## Finding the biaxial strain in the (001) plane that gives AlFe (CsCl type) a target mean nearest-neighbour distance

The task is to find the biaxial strain in the (001) plane at which AlFe (CsCl type) has a mean nearest-neighbour distance of 2.4907 Å, to within 0.0009 Å. The calculations use PBE in GPAW 26.7.0. We can only run the calculation at the following settings: -0.8, 0, +0.8 and +1.6 %.

The first run, at 0 %, gives 2.4963 Å.
The current value is too high, and since stretching a crystal usually moves its atoms apart, we choose −0.8 % for the next run. It yields 2.4904 Å.
At −0.8 % we get 2.4904 Å, which meets the target of 2.4907 Å. The search took two runs.
By interpolation, the setting for exactly 2.4907 Å is about −0.759 %.